# Finding the strain along [1-100] under uniaxial stress at which Sc3InN4 (R-3m) reaches a target density

We look for the strain along [1-100] under uniaxial stress at which Sc3InN4 (R-3m) has a density of 5.401 g/cm³. A difference of 0.005 g/cm³ is allowed. The runs use PBE in Quantum ESPRESSO. Only a fixed set of settings can be used. These are -1.5, -0.75, 0, +0.75 and +1.5 %.

The first setting is 0 %. It gives 5.354 g/cm³. The last run gives a value that is too low. The next setting follows from the fact that stretching a crystal usually lowers its density. It is -0.75 %, and it gives 5.378 g/cm³.

The linear estimate from the last two runs is about -1.47 %. The closest setting we can use is -1.5 %. There the result is 5.401 g/cm³. This meets the target. The search is over after three runs.